Aim: among 10 crystals of space group I-4, find one with a longitudinal speed of sound of 3.720 km/s (tolerance 0.200 km/s). Each candidate is calculated in turn with MACE-MPA-0, using MACE.

Table of mean nearest-neighbour distances for the candidates, taken from earlier calculations:

| candidate | mean nearest-neighbour distance (Å) |
|---|---|
| BAsO4 | 1.5220 |
| AlAgPbTe4 | 2.7230 |
| VBeAg2Se4 | 2.3823 |
| ZrHfSiGeO8 | 1.8018 |
| AlCuHg2Se4 | 2.5107 |
| Si4GeSnC2 | 2.0820 |
| AlGa4N5 | 1.9336 |
| Li2ZnSnS4 | 2.3934 |
| HfZn4SiO8 | 1.8513 |
| AlCd2CuSe4 | 2.5031 |

In earlier results for crystals of space group I-4, a lower longitudinal speed of sound was mostly found together with a larger mean nearest-neighbour distance. This steers the choice.

The first crystal calculated is HfZn4SiO8, giving 5.046 km/s.

The value is too high, so the next pick has a larger mean nearest-neighbour distance. Si4GeSnC2, with 2.0820 Å, gives 5.744 km/s.

The result for Si4GeSnC2 runs counter to the rule and away from the target, which shows the mean nearest-neighbour distance is not all that matters. The search goes on. Since the last result is too high, tried AlCuHg2Se4 (a larger mean nearest-neighbour distance, 2.5107 Å) and got 3.353 km/s.

From a linear estimate the target should lie at a mean nearest-neighbour distance of about 2.4449 Å. The nearest candidate still untried is Li2ZnSnS4, at 2.3934 Å, which gives 4.549 km/s.

The last two results, joined by a straight line, meet the target at a mean nearest-neighbour distance of about 2.4747 Å. Of the remaining crystals, AlCd2CuSe4 (2.5031 Å) is closest. It gives 3.781 km/s.

This is the crystal sought (target 3.720 km/s). Search stopped after five runs.